### Matching a wanted surface energy within films with (10-10) faces

This section looks for a surface energy of 0.74 J/m², within 0.02 J/m², among 9 films with (10-10) faces. We compute the surface energy of each candidate separately, with PBEsol in Quantum ESPRESSO.

Earlier calculations provide the mean nearest-neighbour distance for each candidate, as listed in the table.

```
candidate	crystal structure	film	mean nearest-neighbour distance (Å)
GaSb(10-10)	wurtzite	11.2 Å	2.62
LaScO3(10-10)	P6_3/mmc	9.7 Å	2.10
PdTe(10-10)	NiAs type	3.6 Å	2.70
Cd3TeSe2(10-10)	P6_3mc	3.8 Å	2.60
TiSe(10-10)	NiAs type	5.8 Å	2.53
LiAuSn2(10-10)	P-3m1	11.3 Å	2.67
HgTe(10-10)	P3_221	13.0 Å	2.71
MgZn5O6(10-10)	P31m	14.6 Å	1.94
BaCa2F6(10-10)	P-3m1	10.5 Å	2.29
```

In earlier results for films with (10-10) faces, the mean nearest-neighbour distance and the surface energy mostly move in opposite directions. A larger mean nearest-neighbour distance thus points to a lower surface energy. This guides the choice.

1. For MgZn5O6(10-10), the first candidate, the surface energy is 1.06 J/m².
2. The result is too high. We turn to a larger mean nearest-neighbour distance and choose BaCa2F6(10-10) (2.29 Å). It yields 0.52 J/m².
3. The last two results suggest, on a straight line, a mean nearest-neighbour distance of about 2.15 Å. So LaScO3(10-10) comes next, with 2.10 Å. It gives 0.73 J/m².

This crystal meets the target of 0.74 J/m². No more candidates need testing.